Finding the biaxial strain in the (0001) plane that gives MoN (NiAs type) a chosen volume per atom

The biaxial strain in the (0001) plane is varied for MoN (NiAs type). The aim is a volume per atom of 10.757 Å³, with a tolerance of 0.030 Å³. SevenNet computes each run with SevenNet-0. Only the following settings can be computed: 0, +1.5, +3 and +4.5 %.

At +3 %, the first run yields 10.579 Å³. The value so far is too low. We know that stretching a crystal usually gives it more volume. The next setting is therefore +4.5 %. It gives 10.750 Å³. The target of 10.757 Å³ is met within the tolerance. The search stops here.